### The formation energy of crystals that contain silicon: a screening for a target value

Which of 13 crystals that contain silicon has a formation energy of -0.613 eV/atom, within 0.070 eV/atom? Calculations with LDA in CP2K are run for one candidate at a time.

For each candidate, earlier calculations provide the mean nearest-neighbour distance. They are summarised below.

\begin{tabular}{lrr}
\hline
candidate & structure & mean nearest-neighbour distance (Å) \\
\hline
SiGeCO6 & P2 & 1.483 \\
Ni3Si5Sb & P3m1 & 2.311 \\
Si8Sn5C & R3m & 2.365 \\
SiGe2Sn & Cm & 2.445 \\
La5Si3 & I4/mcm & 2.966 \\
Si3Ge2CN8 & Pm & 1.656 \\
ZrSi2GeN4O2 & P1 & 1.717 \\
Mg8Si3Pb & Pm-3m & 2.767 \\
Ti2SiGe & Pmma & 2.553 \\
CdSiN2 & Pna2\_1 & 1.859 \\
Mg2ZnAl2Si3N8 & Pm & 1.798 \\
Si2SeS3 & Cm & 2.149 \\
Si11Pb & P3m1 & 2.348 \\
\hline
\end{tabular}

Earlier results for crystals that contain silicon show that a larger mean nearest-neighbour distance mostly goes with a higher formation energy. This trend guides the choice of candidates.

1. The calculation begins with Ti2SiGe and yields -0.439 eV/atom.
2. The value exceeds the target, so the search moves to a smaller mean nearest-neighbour distance. The next candidate, SiGe2Sn, has 2.445 Å. It yields 0.068 eV/atom.
3. With SiGe2Sn, the value moved away from the target instead of toward it. The mean nearest-neighbour distance does not account for everything. The search is continued. Since the result is too high, a candidate with a smaller mean nearest-neighbour distance is chosen. CdSiN2 has a mean nearest-neighbour distance of 1.859 Å and gives -0.891 eV/atom.
4. A straight line through the last two results puts the target at a mean nearest-neighbour distance of about 2.029 Å. Of the remaining candidates, Si2SeS3 comes nearest, with 2.149 Å. It gives -0.644 eV/atom.

The candidate Si2SeS3 gives -0.644 eV/atom and so meets the target of -0.613 eV/atom. In all, four runs were made.